The target is a uniaxial stress of 1.3 GPa for SiGeSn (Pmm2), within 0.1 GPa. The setting to vary is the strain along [001] under uniaxial stress. Each run uses r2SCAN in VASP. Only the following settings can be computed: -1.5, -0.75, +0.75 and +1.5 %.

The search begins at -1.5 %. This gives -1.2 GPa. The value so far is too low. We know that more stretching needs more tensile stress. The next setting is therefore +0.75 %. It gives 0.6 GPa. A linear estimate puts the target at about +1.63 %. The closest setting we can use is +1.5 %. This yields 1.3 GPa. The target of 1.3 GPa is met within the tolerance. The search stops here.